Screening crystals of two elements for bulk modulus

Which of 12 crystals of two elements has a bulk modulus of 240.8 GPa, within 8.0 GPa? Candidates are calculated one after another with r2SCAN+D3(BJ)-ATM in the unnamed plane-wave code.

Known values of the volume per atom from earlier calculations are collected for all candidates here.

```
candidate    structure  volume per atom (Å³)
SnO2            rutile                12.025
InAs       zinc blende                28.160
RuSe2        CdI2 type                19.435
TaC          rock salt                11.046
InSe          P6_3/mmc                29.866
InSe         rock salt                24.822
AlAs          wurtzite                22.642
HfO2            rutile                12.512
TaC        zinc blende                13.853
SiSn              Pmm2                26.757
GaS          NiAs type                17.790
GaS               R-3m                21.745
```

Within crystals of two elements, earlier results link a larger volume per atom to a lower bulk modulus in most cases, which guides the choice of candidates.

1. For InSe (P6_3/mmc), the first candidate, the calculation gives 25.9 GPa.
2. The value is below the target. A candidate with a smaller volume per atom, TaC (zinc blende) at 13.853 Å³, gives 240.0 GPa.

The search ends here, since this crystal meets the target of 240.8 GPa.